The task is set for Al2GaInN4 (I-4). At which pressure does its band gap come to 2.398 eV, within 0.020 eV? Calculations with PBE+D3 in CP2K 2026.2 are used to answer this. Calculations can be carried out at 0, 2.5, 5, 7.5 and 10 GPa, and at no other settings.

First, 2.5 GPa is tried. It gives 2.169 eV. This is too low. From one run, the direction is not known. So a second run is made at 5 GPa. It gives 2.249 eV.

The last two runs are joined by a straight line. It meets the target at about 9.7 GPa. At 10 GPa, the nearest setting, 2.398 eV is found. The tolerance is met, so no further runs are needed.